In this part we want to find the biaxial strain in the (110) plane at which the maximum atomic spin moment of CrAl2Fe (P4/mmm) reaches 2.76 μB, within 0.01 μB. To answer this we ran calculations with PBE in FLEUR MaX-R8.1. Before these calculations, the crystal structures had been relaxed with LDA. Our choice was restricted to the settings we could actually run, which were 0, +1, +2 and +3 %.

The first run, at +1 %, gives 2.64 μB.

That falls short of the target. To find out which direction helps, we made a second run at 0 % and got 2.59 μB.

From a straight line through the last two runs we expect the target at about +3.4 %. The nearest setting is +3 %, giving 2.75 μB.

We stopped here, since this result is within the tolerance. In total the search took three runs.